**What biaxial strain in the (001) plane gives BaSrBi (I4/mmm) the density we want?**

The question here is which biaxial strain in the (001) plane brings the density of BaSrBi (I4/mmm) to 5.928 g/cm³, within 0.020 g/cm³. We answer it with PBEsol calculations in VASP. The possible settings are -2, -1, 0, +1 and +2 %. Runs at other values are not an option.

We start at −1 % and get 6.111 g/cm³. Physics gives a clear hint here, since stretching a crystal usually lowers its density. As the value so far is too high, the next step is 0 %, which yields 6.021 g/cm³. Drawing a straight line through the last two results puts the target near +1.0 %. We take +1 %, the closest setting on offer, and get 5.932 g/cm³. This meets the target of 5.928 g/cm³ within the tolerance, so no further runs are needed. In all, the search took three runs.